For Al2PBr (R-3m), the pressure giving a Fermi velocity of 6.458 ×10⁵ m/s, within 0.010 ×10⁵ m/s, was sought. The runs used PBE in GPAW 26.7.0. Runs were available for 0, 0.5, 1, 1.5 and 2 GPa, and only for these.

The search began at 0 GPa, which gave 6.393 ×10⁵ m/s. The value from the first run was too low. That run had used an extreme setting, so all remaining settings lay on one side of it, and 0.5 GPa came next, giving 6.458 ×10⁵ m/s. This lay close enough to 6.458 ×10⁵ m/s, and the search was ended after two runs.